Aim: the biaxial strain in the (11-20) plane that brings the density of GaInAsN (P3m1) to 5.943 g/cm³, within 0.007 g/cm³. Method: PBEsol in SIESTA. The set of settings I can compute is fixed to -1, -0.5, 0, +0.5 and +1 %, and no other setting can be checked.

My first calculation is at 0 %, with a result of 5.891 g/cm³.

The result so far is too low. Since stretching a crystal usually lowers its density, I move to -0.5 %, which gives 5.926 g/cm³.

The last change was correct in direction but insufficient. The run at -1 % gives 5.961 g/cm³.

I stop here with no setting inside the tolerance. The results for the adjacent settings -1 % and -0.5 % lie on either side of 5.943 g/cm³. Of these, -0.5 % comes closer, at 5.926 g/cm³. Interpolating linearly between them, I would expect the target at about -0.74 %.